### Search among films with (010) faces for a target ionisation energy

Which of 12 films with (010) faces has an ionisation energy of 4.6 eV, within 0.1 eV? To answer this, I calculated the ionisation energy of one candidate after another with PBE in the unnamed plane-wave code.

The table below gives the band gap of every candidate, taken from earlier calculations.

| candidate | crystal structure | film | band gap (eV) |
|---|---|---|---|
| GaIn3N4(010) | Cm | 7.0 Å | 0.66 |
| Ge2SnTe2S(010) | Cm | 4.2 Å | 1.03 |
| CuAsS(010) | Pnma | 5.7 Å | 0.94 |
| Ga3As2P(010) | Imm2 | 6.0 Å | 0.46 |
| Al2GaAs2P(010) | Cm | 6.0 Å | 0.41 |
| SrLiSbS3(010) | P2_1/c | 12.4 Å | 1.06 |
| AlGa4InN6(010) | Cm | 9.8 Å | 1.62 |
| GeSn(010) | P2_1/m | 6.6 Å, H-capped | 0.82 |
| SiGe5(010) | Imm2 | 18.1 Å, H-capped | 0.48 |
| In3Sb2As(010) | Imm2 | 13.8 Å | 0.24 |
| AlGaIn2P4(010) | Cm | 4.0 Å | 1.97 |
| ZrTi3O8(010) | Cmmm | 10.0 Å | 1.55 |

In earlier results for films with (010) faces, the ones whose band gap is larger mostly have an ionisation energy that is higher. This trend, which I apply only within films with (010) faces, guided the choice.

The first candidate is Ge2SnTe2S(010), whose ionisation energy comes out as 4.9 eV.

Since the result exceeds the target, the next candidate has a smaller band gap. I took GeSn(010) (0.82 eV) and obtained 4.6 eV.

This crystal is therefore the one I was looking for.